Minimum direct gap of GeS (single layer) as a function of biaxial strain in its plane

This section determines the biaxial strain in its plane at which GeS (single layer) has a minimum direct gap of 1.84 eV, within 0.01 eV, using PBE+D3(BJ) in VASP. Only the following settings are available for the runs: -0.75, 0, +0.75 and +1.5 %.

The first run, at 0 %, gives 1.80 eV.

With the value below the target and only one run so far, a second run at -0.75 % is needed. It yields 1.75 eV.

From a linear estimate through the last two runs, the target lies at about +0.60 %. The closest setting, +0.75 %, gives 1.82 eV.

The last two runs, joined by a straight line, point to about +1.18 %. Taking the nearest setting, +1.5 %, gives 1.84 eV.

With this, the search is complete after four runs.